At which pressure does TiAl2Bi3O9 (P4/mmm) reach a lattice parameter c of 11.346 Å, within 0.020 Å? We answer this with LDA calculations in SIESTA. The available settings are 0, 4, 8 and 12 GPa, and runs are limited to these.

We start at 0 GPa and obtain 11.374 Å. So far the result is too high. Given that pressure usually shortens the lattice parameters, 4 GPa is the natural next step, and it gives 11.299 Å. Since 11.346 Å falls between the results for the neighbouring settings 0 GPa and 4 GPa, and neither is within the tolerance, the search stops here. The nearer result is that of 0 GPa, 11.374 Å. A straight line between the two reaches the target at roughly 1.5 GPa.